### The ionisation energy across films with (11-20) faces that contain selenium and the search for a desired value

To identify, among 16 films with (11-20) faces that contain selenium, a crystal with an ionisation energy of 6.001 eV to within 0.040 eV, r2SCAN calculations in the unnamed plane-wave code are carried out for one candidate after another. The table below lists the mean nearest-neighbour distance of each candidate, taken from calculations carried out previously.

```
candidate           crystal structure    film  mean nearest-neighbour distance (Å)
Cd3Hg2Se2S3(11-20)                R3m   6.4 Å                                 2.52
ZnHgTeSe(11-20)                  P3m1   4.3 Å                                 2.49
Zn3Hg2SeS4(11-20)                 R3m   7.9 Å                                 2.36
ZnSe(11-20)                       R3m   6.0 Å                                 2.39
CdHgTeSe(11-20)                  P3m1   9.1 Å                                 2.66
InHgPSe(11-20)                    R3m  12.6 Å                                 2.52
BeCdHgSe3(11-20)                 P3m1   4.1 Å                                 2.37
Mg2Zn3TeSe4(11-20)                R3m   6.2 Å                                 2.46
MnZn4Se5(11-20)                   R3m   4.1 Å                                 2.38
Zn2SeS(11-20)                    P3m1   9.9 Å                                 2.33
Pb5Te2Se2S(11-20)                 R3m   4.4 Å                                 2.84
Cd5TeSeS3(11-20)                  R3m   8.5 Å                                 2.54
CdHg2Te2Se(11-20)                P3m1   4.6 Å                                 2.68
ZnInAsSe(11-20)                   R3m  16.7 Å                                 2.48
GaCdSbSe(11-20)                   R3m  15.1 Å                                 2.55
MgCdSeS(11-20)                   P3m1  16.7 Å                                 2.48
```

Earlier results for films with (11-20) faces that contain selenium show that those with a larger mean nearest-neighbour distance mostly have a lower ionisation energy, and this guides the choice of candidate.

The first candidate is ZnHgTeSe(11-20), whose ionisation energy comes out at 5.797 eV. The value lies below the target, and Mg2Zn3TeSe4(11-20), whose mean nearest-neighbour distance of 2.46 Å is smaller, is tried next. The result is 5.988 eV. The result agrees with the target of 6.001 eV to within the tolerance, so this crystal is the one required.